## Finding the pressure that gives MoS2 (R3m) a chosen volume per atom

The task is to find the pressure at which MoS2 (R3m) has a volume per atom of 16.584 Å³, within 0.030 Å³, using PBE+D3(BJ) in VASP. The choice is limited to 0, 0.5, 1, 1.5 and 2 GPa, since runs are possible only there.

The first result, at 0 GPa, is 17.170 Å³. The value so far is too high. Since pressure lowers the volume per atom, the next setting is 1 GPa, which gives 16.847 Å³.

By a straight line through the last two points the target lies at about 1.81 GPa. The run at 2 GPa, nearest to it, gives 16.579 Å³. The result is within the tolerance, and no further run is needed.